Task: set the strain along [001] under uniaxial stress so that the volume per atom of ZrRuSi (Pnma) is 16.159 Å³, within 0.006 Å³. Method: r2SCAN. Program: the unnamed code. The choice of setting is limited to -2.4, -1.2, 0, +1.2 and +2.4 %.

The search starts at 0 %. The result is 16.121 Å³. The value is too low. We know that stretching a crystal usually gives it more volume. So we move to +2.4 %. The result is 16.193 Å³. A straight line through the last two runs reaches the target at about +1.3 %. The nearest available setting is +1.2 %. It gives 16.156 Å³. This is close enough. The search stops.